### Searching films with (110) faces that contain silicon for a given maximum atomic spin moment

We're looking among 11 films with (110) faces that contain silicon for one with a maximum atomic spin moment of 2.845 μB, to within 0.040 μB. We work through them one by one, using PBEsol in the unnamed code.

Earlier calculations give us the mean nearest-neighbour distance for each candidate, listed here:

\begin{tabular}{lrrr}
\hline
candidate & crystal structure & film & mean nearest-neighbour distance (Å) \\
\hline
MnCoNiSi(110) & – & 8 Å, Ni at the surface & 2.370 \\
Mn2CrFePd2Si2(110) & – & 8 Å, Cr at the surface & 2.471 \\
MnFeCoSi(110) & – & 8 Å, Fe at the surface & 2.349 \\
Mn5Al3Co10Si2(110) & – & 10 Å, Si at the surface & 2.382 \\
MnCoRhSi(110) & – & 8 Å, Rh at the surface & 2.394 \\
MnFePdSi(110) & F-43m & 8.2 Å & 2.427 \\
Mn2FeCoPd2Si2(110) & – & 8 Å, Co at the surface & 2.428 \\
MnCo2Si(110) & Heusler & 5.9 Å & 2.350 \\
Mn2FeCuPd2Si2(110) & – & 8 Å, Cu at the surface & 2.467 \\
Ti3Mn3Rh3SiGe2(110) & – & 13 Å, Si at the surface & 2.515 \\
Mn2Fe5Si7(110) & – & 14 Å, Mn at the surface & 2.349 \\
\hline
\end{tabular}

So to pick the next candidate, we lean on what earlier results show for films with (110) faces that contain silicon: those with a larger mean nearest-neighbour distance mostly have a larger maximum atomic spin moment.

First up is Mn2FeCoPd2Si2(110): 3.691 μB. Too high. Next is MnCo2Si(110), whose mean nearest-neighbour distance is smaller at 2.350 Å, and it gives 3.206 μB. Since the result is above the target, we pick MnFeCoSi(110) with its smaller mean nearest-neighbour distance of 2.349 Å. That gives 2.848 μB. This crystal fits, and the search ends after three runs.